Among 11 single layers, one with an electron affinity within 0.1 eV of 0.9 eV is sought. Calculations with r2SCAN in the unnamed code are run for one candidate at a time. The geometries come from an earlier relaxation with rVV10. Listed below is the band gap of the candidates, as found in earlier calculations.

```
candidate	band gap (eV)
AlB3P4	0.63
TiGaCl6	0.35
Ge2BrN	1.28
FeClO	0.53
Al2Ge2Se5	0.25
FePTe3	0.28
SnSb2Te4	0.82
PdS2	1.31
BAs	1.01
SnS2	1.82
BN	5.25
```

For single layers, earlier results suggest that the electron affinity is mostly smaller where the band gap is larger. Candidates are chosen with this in mind.

Starting with SnSb2Te4, the calculation gives 4.2 eV.

That is too high, so a crystal with a larger band gap comes next: BN, with 5.25 eV. It gives 0.8 eV.

This crystal is the one that was looked for, found after two runs.